# Finding the share of Ga replaced by In that gives Ga6As5P (Cm) a chosen volume per atom

For Ga6As5P (Cm), the question is which share of Ga replaced by In brings the volume per atom to 27.62 Å³ within 0.20 Å³. Calculations with PBEsol in SIESTA 5.4.2 were used to find out. For this part of the report, the only settings that could be modelled were 0, 16.7, 50, 83.3 and 100 %.

I started at 0 %, which gives 22.71 Å³. The first run used the setting at one end of the available range, and the value it gave was too low. This meant that only the settings on one side of it were left to try, so the next run used 50 %, which gave 25.36 Å³. A linear estimate from the last two runs puts the target at roughly 93 %, so the next run was at 100 %, the closest setting available. It gives 28.23 Å³. A straight line through the last two runs reaches the target at about 89 %. The nearest available setting is 83.3 %, which gives 27.24 Å³. Although 27.62 Å³ falls between the results for the adjacent settings 83.3 % and 100 %, neither result is within the tolerance, so no suitable setting was found. The best available is 83.3 %, which gives 27.24 Å³. A linear estimate between the two places the target at about 90 %.